Pressure required for a target lattice parameter a in ZnSnO3 (C2/m)

The question here is at which pressure the lattice parameter a of ZnSnO3 (C2/m) reaches 12.539 Å, within 0.010 Å. Calculations with rigid-ion Morse in LAMMPS 22 Jul 2025 are used to answer it. Only the settings 0, 1.5, 3 and 6 GPa can be used for the calculations.

We start at 0 GPa, which gives 12.764 Å.

So far the result is too high. It is known that pressure usually shortens the lattice parameters, and this points to 1.5 GPa as the next setting. That run gives 12.708 Å.

A linear estimate from the last two runs puts the target at about 6.0 GPa. We run the nearest available setting, 6 GPa, and get 12.545 Å.

That is within the accepted range of the target, so the search finishes here.

For reference, all runs are collected in the following table in the order they were made.

| pressure (GPa) | a (Å) |
|---|---|
| 0 | 12.764 |
| 1.5 | 12.708 |
| 6 | 12.545 |